**Adjusting the biaxial strain in the (0001) plane to obtain the required band gap in LaYO3 (P3m1)**

The aim is to find the biaxial strain in the (0001) plane at which the band gap of LaYO3 (P3m1) reaches 6.64 eV, to within 0.02 eV. This is answered with PBE0@PBE calculations in GPAW 26.7.0. The geometries used here are not relaxed with the same method as the properties. They come from an earlier relaxation with PBEsol. Only the settings 0, +1, +2 and +3 % are available for these runs.

The search begins at 0 %, where the value is 6.67 eV. Next is +1 %, which gives 6.59 eV. It was chosen because the first run, at an extreme of the range, gave a value above the target, so only one side of the range was left to search. The search ends without a match. Settings 0 % and +1 % are neighbours, and their results bracket the target of 6.64 eV, yet both fall outside the tolerance. Of the two, 0 % comes closest, with 6.67 eV, and linear interpolation puts the target at roughly +0.4 %.